For Si5GeSn2 (P3m1), I searched for the strain along [11-20] under uniaxial stress that gives a volume per atom of 24.430 Å³ within 0.010 Å³, using calculations with MACE-MPA-0 in MACE. Only -1, -0.5, 0, +0.5 and +1 % could be used as settings in my runs.

For a starting point I chose 0 %. This gave 24.378 Å³. Because stretching a crystal usually gives it more volume, and my value was too low, I tried +0.5 % next and obtained 24.429 Å³. Because this result is within the tolerance of the target, I did not need any further runs.